Which of 10 crystals of space group Fd-3m that contain oxygen has a band gap of 0.8 eV, within 0.1 eV? To find out, we run PBEsol calculations in VASP 6.6.1, one candidate per run.

The table below lists the formation energy of each candidate, known from earlier calculations.

| candidate | formation energy (eV/atom) |
|---|---|
| TaAgO3 | -1.972 |
| Ga3O4 | -1.713 |
| Cd2Os2O7 | -1.091 |
| Y2Zr2O7 | -3.594 |
| AgNbO3 | -1.717 |
| Y2Mn2O7 | -2.729 |
| Mn3O4 | -1.609 |
| Ta2Cd2O7 | -2.307 |
| Si2Sb2O7 | -1.973 |
| La2V2O7 | -2.974 |

Here is what guides the choice: among crystals of space group Fd-3m that contain oxygen, a higher formation energy mostly goes with a smaller band gap, going by earlier results.

First up is Ga3O4, at 0.0 eV. Below the target. Next is Ta2Cd2O7, whose formation energy is lower at -2.307 eV/atom, giving 2.0 eV. A straight line through the last two results puts the target at a formation energy of about -1.951 eV/atom. Of the candidates left, TaAgO3 is nearest, at -1.972 eV/atom, and gives 0.8 eV. Here we have it: this crystal is the one we wanted.